This entry determines the thickness of a film with (100) faces at which AlWBi (I4mm) attains a density of states near the Fermi level of 1.266 states/eV per atom, within a tolerance of 0.030 states/eV per atom. The calculations use PBE and were run in VASP 6.6.1. Calculations can be performed only at the following settings: 3.5, 5.3, 7 and 8.8 Å.

The initial run is made at 7 Å. It gives 0.662 states/eV per atom. The result lies below the target. To establish which way to move, a second run is made at 8.8 Å, yielding 0.562 states/eV per atom. As the previous change moved the result away from the target, the search turns to the other side, to 5.3 Å. The value there is 0.700 states/eV per atom. The last step went in the right direction but not far enough. The next run, at 3.5 Å, gives 1.258 states/eV per atom. This value lies within the tolerance, so no further runs are needed.